### Tuning the volume per atom of SnC (zinc blende) by strain along [110] under uniaxial stress

We searched for the strain along [110] under uniaxial stress that brings the volume per atom of SnC (zinc blende) to 16.186 Å³ within 0.010 Å³, calculating each setting with PET-MAD-S 1.6 in UPET 0.3.1. Calculations are available only at -1.6, -0.8, 0, +0.8 and +1.6 %, so the answer is limited to these settings.

Starting at 0 %, we obtain 16.094 Å³. The value so far is too low, and since stretching a crystal usually gives it more volume, the next run moved to +1.6 %, which gave 16.230 Å³. The last two runs, joined by a straight line, suggest roughly +1.08 %, and the nearest setting we could use, +0.8 %, yields 16.162 Å³. The neighbouring settings +0.8 % and +1.6 % bracket the target of 16.186 Å³, but both results fall outside the tolerance, and the search stops without a match. The nearest result is 16.162 Å³ at +0.8 %. Joining the two results by a straight line gives about +1.08 % for the target.